## Target density among crystals that contain arsenic

This section searches 11 crystals that contain arsenic for a density of 4.3 g/cm³ ± 0.2 g/cm³. Calculations use rev-vdW-DF2 in VASP 6.6.1, one candidate at a time.

The candidates and their known mean atomic mass:

| candidate | structure | mean atomic mass (u) |
|---|---|---|
| WAsF | P-6m2 | 92.6 |
| TiZnAs2S8 | C2 | 43.3 |
| MnAsO3 | I4mm | 35.6 |
| CoAuAs4 | C2/m | 92.6 |
| As4IN | P3m1 | 73.4 |
| AsP | Cmc2_1 | 52.9 |
| YbGeAsCl | R3m | 89.0 |
| As4Te3 | R-3m | 97.5 |
| Pt2AsPSe6 | Cm | 97.0 |
| Mn2AsP2 | P6_3/mmc | 49.3 |
| AlGa5As6 | P3m1 | 68.8 |

Among crystals that contain arsenic, a higher mean atomic mass has mostly gone with a higher density in earlier results, and the search uses this. The search starts with TiZnAs2S8, which gives 3.2 g/cm³. The result falls short of the target. The next choice, AsP, has a higher mean atomic mass of 52.9 u and gives 4.2 g/cm³. The crystal sought has been found, after two runs.